This section follows a search among 12 films with (100) faces for an ionisation energy of 5.5 eV, within 0.1 eV, in which the candidates are calculated one at a time with HSEsol in VASP. The crystal structures used here had been relaxed beforehand with PBEsol. For each of the candidates, the band gap has been determined in previous calculations. The values are as follows.

```
candidate	crystal structure	film	band gap (eV)
AlGaInAs3(100)	Imm2	8.2 Å	1.6
LiCuS2(100)	Pnnm	11.7 Å	1.1
ZrTiO4(100)	I-4m2	5.8 Å	4.2
Si5Ge(100)	Imm2	7.7 Å, H-capped	1.8
Zn3Hg3Se4S2(100)	–	11 Å, S at the surface	1.8
Bi2SeO2(100)	I4/mmm	7.7 Å	2.1
TiO2(100)	–	12 Å, O at the surface	3.2
Si3GeSn2(100)	I-4m2	8.3 Å, H-capped	1.5
MgFeF4(100)	Cmmm	10.0 Å	2.2
SiO2(100)	rutile	4.2 Å	6.5
Ga3SbAs2(100)	I-4m2	10.3 Å	1.2
Sr2Zn2SbAsF2(100)	–	8 Å, Sb at the surface	1.1
```

Previous calculations on films with (100) faces indicate that the ionisation energy is mostly higher where the band gap is larger. This relation, limited to films with (100) faces, is used to choose the next candidate.

For the first candidate, Si3GeSn2(100), the ionisation energy is found to be 4.9 eV. To raise the result, a crystal with a larger band gap is chosen, namely Bi2SeO2(100) at 2.1 eV, and it yields 5.4 eV. With this value inside the tolerance, the crystal in question has been found.